### Results of the shear modulus search over crystals that contain aluminium

Here is the search for a shear modulus of 25.39 GPa, within 1.00 GPa, among 11 crystals that contain aluminium. Each candidate was calculated in turn with PET-OMAD-S in UPET. Here is the mean nearest-neighbour distance for each candidate, taken from earlier calculations:

```
candidate	structure	mean nearest-neighbour distance (Å)
Al3PN2	I-4m2	2.000
Al2Ga4SbAs5	Cm	2.468
KLaAl2As2	Pm	2.742
AlGa5As6	Cm	2.451
Al3Ga3Sb2As4	Pm	2.487
Al6Sb5As	Pm	2.597
Al3GaAg4S8	C2	2.325
BaLaAl4	P6/mmm	2.936
SrAlGeH	P3m1	2.121
Al2Ga5Bi3As4	R3m	2.528
Al6AsP2N3	P31m	2.035
```

The guide here was a trend from earlier results for crystals that contain aluminium, in which a larger mean nearest-neighbour distance mostly comes with a lower shear modulus.

First up was Al6AsP2N3, with a result of 46.01 GPa. The value was above the target. Going to a larger mean nearest-neighbour distance meant AlGa5As6, at 2.451 Å, which gave 35.77 GPa. A linear estimate from the last two results gives a mean nearest-neighbour distance of about 2.873 Å. The nearest candidate still left was BaLaAl4 (2.936 Å), which gave 25.00 GPa. That puts it within the tolerance, so I stopped the search with this crystal.